## InAs (zinc blende): adjusting thickness of a film with (110) faces to reach a set minimum direct gap

This search aimed to find the thickness of a film with (110) faces that brings the minimum direct gap of InAs (zinc blende) to 0.445 eV, within 0.060 eV. All runs used PBE in VASP 6.6.1. Only the settings 4.4, 8.7, 13.1 and 17.5 Å were available for the runs.

The search began at 8.7 Å. The result was 0.780 eV. Too high. With only one point the direction was unclear, so we ran a second calculation at 4.4 Å, which gave 1.525 eV. This moved away from the target. We went to the other side, to 13.1 Å, and got 0.487 eV. This was within the tolerance, so the search ended after three runs.